## In search of the right biaxial strain in the (001) plane: the density of Ta5Nb5Si6 (I-4)

For Ta5Nb5Si6 (I-4), I searched for the biaxial strain in the (001) plane that sets its density to 9.985 g/cm³, within 0.010 g/cm³, using MACE-MPA-0 in MACE. The settings available to me were limited to 0, +0.8, +1.6 and +2.4 %.

I began with +2.4 %, which gives 9.743 g/cm³. So far the value was too low. It is well established that stretching a crystal usually lowers its density, so the next setting to try was +0.8 %, and it gave 9.907 g/cm³.

The linear estimate from the last two runs is about +0.04 %. The nearest setting I can use is 0 %, which gives 9.989 g/cm³. That is close enough to the target of 9.985 g/cm³, so the search ends after three runs.